## Tuning the band gap of CoCl2 (single layer) by biaxial strain in its plane

Target: a band gap of 4.293 eV for CoCl2 (single layer), with a tolerance of 0.006 eV. The setting to vary is the biaxial strain in its plane, and the calculations use HSE06 in the unnamed code. The geometries were taken from an earlier relaxation with PBE. The settings available for the runs are 0, +1.2, +2.4 and +3.6 %, and no others.

We start at 0 % and get 4.184 eV. The value from the first run, made at the extreme setting, is too low. With only one direction left, we take +2.4 % next. The result is 4.289 eV. The result matches the target within the tolerance, so we stop here.